For YFeNi4 (P-6m2), the share of Ni replaced by Pt was sought at which the longitudinal speed of sound equalled 4.8 km/s to within 0.1 km/s. The longitudinal speed of sound was calculated with SevenNet-0 using SevenNet 0.13.0. The calculations were restricted to 25, 50, 75 and 100 %, and no other settings were available.

A first calculation was carried out at 50 % and gave 4.4 km/s. This was lower than the target. A single result did not show in which direction to move, so the calculation was repeated at 75 %, which gave 4.0 km/s. A linear estimate put the target at approximately 25 %. The closest setting that could be used was 25 %, where the result was 4.8 km/s. This value satisfied the tolerance set for the target, and the search finished after three runs in total.